# Biaxial strain in the (0001) plane required for a given c-axis lattice thermal conductivity at 300 K of GaN (wurtzite)

Question: at which biaxial strain in the (0001) plane does the c-axis lattice thermal conductivity at 300 K of GaN (wurtzite) reach 230.84 W/(m K), within 2.00 W/(m K)? Calculations with PBEsol in VASP are used to answer it. For this search, runs are limited to -2.25, -1.5, -0.75 and 0 %.

At -1.5 %, the first calculation yields 247.46 W/(m K).

Above target. To find the direction, the next run is made at -0.75 %, which gives 231.88 W/(m K). The value is within the tolerance. The search ends.